To find which of 9 crystals of space group R3m reaches an estimated Vickers hardness of 9.12 GPa (within 0.20 GPa), candidates were run one by one with PBEsol in VASP 6.6.1.

For each candidate, the bulk modulus is already known from earlier calculations:

```
candidate	bulk modulus (GPa)
Al3InP4	81.03
GaBAsP	102.71
Al3BAs4	79.16
AlGaIn3As5	60.25
Al5Sb3P2	62.56
Al4SbP3	74.25
AlBAs2	90.34
Al3InSb4	50.72
GaIn4As5	57.30
```

For crystals of space group R3m, earlier results link a higher bulk modulus to a higher estimated Vickers hardness in most cases. The choice of candidates follows that trend.

First up is GaBAsP, at 11.21 GPa. The value is above target. A lower bulk modulus should help, so AlBAs2 (bulk modulus 90.34 GPa) was run next and gives 8.98 GPa. Target of 9.12 GPa met. This crystal is the one the search was after.